## A search among crystals of space group C222 for a chosen minimum direct gap

The question was which of 8 crystals of space group C222 had a minimum direct gap of 6.042 eV, within 0.100 eV. The minimum direct gap was calculated for one candidate at a time with PBE in CP2K. Relaxation of the crystal structures had been carried out beforehand with PBEsol.

The search made use of the mean atomic mass, known for every candidate, as listed in the following table.

```
candidate	mean atomic mass (u)
Zr2HfSiO8	43
ZrTi3O8	30
Sc2GeSnSb2S8	56
ZrSi3O8	25
Ti2SnO6	34
Sn2CO6	38
Al5InSb6	82
Si2CO6	18
```

For crystals of space group C222, a higher mean atomic mass had mostly coincided with a smaller minimum direct gap in earlier results, so candidates were selected with this in mind.

The search began with Ti2SnO6, which gave 3.674 eV. The result was too low. A candidate with a lower mean atomic mass was therefore chosen, Si2CO6 at 18 u, and it gave 5.981 eV. With this result the crystal being looked for had been found, after two runs.